Finding the thickness of a film with (11-20) faces at which NbN (WC type) reaches a target density of states near the Fermi level

Calculations with LDA in SIESTA are used to determine the thickness of a film with (11-20) faces at which the density of states near the Fermi level of NbN (WC type) equals 0.42 states/eV per atom, within a tolerance of 0.01 states/eV per atom. The crystal structures had been relaxed with PBE before these calculations. Calculations can be carried out only at the following settings: 5.9, 8.9, 11.8 and 14.8 Å.

We begin at 14.8 Å and obtain 0.36 states/eV per atom.

An extreme setting was tried first. Its result falls short of the target, which leaves settings on one side only. Next: 11.8 Å, with 0.42 states/eV per atom. With this value the target of 0.42 states/eV per atom is met within the tolerance, and the search is finished.